# The band gap of crystals that contain zinc: looking for a target value

The question in this section is which of 9 crystals that contain zinc has a band gap of 2.97 eV, to within 0.05 eV. The band gap was calculated one candidate at a time with r2SCAN in VASP. The geometries come from an earlier relaxation with PBE. For each candidate, the known mean atomic mass is shown in the table below.

```
candidate,structure,mean atomic mass (u)
ZnO,Pm-3n,41
Ca4ZnO5,I4/mmm,31
Ce2Zn17,R-3m,73
ZnW6SiS6,P-6,99
Zn3Cd2O5,R3m,50
Zn2GeO3,P3m1,42
Zn2Cd2TeS3,Pmm2,72
ZnHgPb6S8,P2/m,110
La2Zn17,R-3m,73
```

Earlier results for crystals that contain zinc show that those with a higher mean atomic mass mostly have a smaller band gap, and this was used to guide the choice of candidates.

For the first candidate, Zn2Cd2TeS3, the band gap is 0.81 eV.

Since the result is too low, I moved to Ca4ZnO5, whose mean atomic mass is lower at 31 u, and this gives 2.98 eV.

Since this is within the tolerance, the search ended here with the crystal that was being looked for, having needed two runs.